The search covers 15 crystals of space group Pm, and ends when a candidate with a volume per atom of 26.5 Å³, within 0.8 Å³, is found. Each PBEsol calculation is done in the unnamed plane-wave code.

The candidates are listed below with their mean atomic mass, which is already known.

| candidate | mean atomic mass (u) |
|---|---|
| AlIn5As3P3 | 76.56 |
| Ti5Ni4Pt4Ge3 | 92.02 |
| Lu4AlGaIn4N10 | 69.80 |
| ZrTi3Si3Ge | 48.96 |
| Hf2TiGeO8 | 50.46 |
| MgCd2Te3 | 105.32 |
| MgZnHgTe3 | 112.18 |
| MnCoB2P2 | 32.91 |
| MgZn2CdTe4 | 97.23 |
| AlAgS2 | 49.74 |
| Ni2PdPtSiGe3 | 83.11 |
| HfTiSi4N8 | 32.20 |
| Sn2Pb6TeSe5S2 | 129.20 |
| SiGe5P8 | 45.64 |
| Sn2Pb6Se5S3 | 123.23 |

Candidates are picked using a trend seen in earlier results for crystals of space group Pm, where a higher mean atomic mass mostly goes with a larger volume per atom. First, Ti5Ni4Pt4Ge3 is calculated: 14.0 Å³. Since this lies below the target, the next candidate is Sn2Pb6TeSe5S2, with a higher mean atomic mass of 129.20 u. It gives 28.0 Å³. A straight line through the last two results puts the target at a mean atomic mass of about 125.22 u. Of the candidates left, Sn2Pb6Se5S3 comes nearest (123.23 u), and it gives 26.8 Å³. This crystal is therefore the one that was looked for, and no further candidates need checking.